## Target Fermi velocity of CaSi (Cmcm) reached through the strain along [010] under uniaxial stress

The strain along [010] under uniaxial stress at which the Fermi velocity of CaSi (Cmcm) reaches 3.475 ×10⁵ m/s, within 0.010 ×10⁵ m/s, is sought by calculations with PBEsol in ABINIT. The geometries were taken from an earlier relaxation with PBE. Calculations are available for -3, -2, -1 and 0 % only.

Starting at 0 %, a value of 3.736 ×10⁵ m/s is obtained.
The first run was made at the extreme setting and gave a value that is too high, so only settings on one side remain. The next run, at -2 %, gives 3.562 ×10⁵ m/s.
A straight line through the last two runs reaches the target at about -3.0 %. The nearest available setting, -3 %, gives 3.469 ×10⁵ m/s.
This is within the tolerance, and the search is ended.